Determination of the biaxial strain in the (100) plane at which GaCuSe2 (I-42d) attains a target volume per atom

The biaxial strain in the (100) plane at which the volume per atom of GaCuSe2 (I-42d) reaches 21.911 Å³, within 0.010 Å³, was sought by calculations at the r2SCAN level with the unnamed code. Calculations can be performed only at the following settings: -0.5, 0, +0.5 and +1 %.

The first run, at 0 %, gave 21.813 Å³.

So far the result is too low. It is known that stretching a crystal usually gives it more volume. Accordingly, +0.5 % is chosen as the next setting, and 21.905 Å³ is obtained. The tolerance is met, and the search is concluded with two runs in total.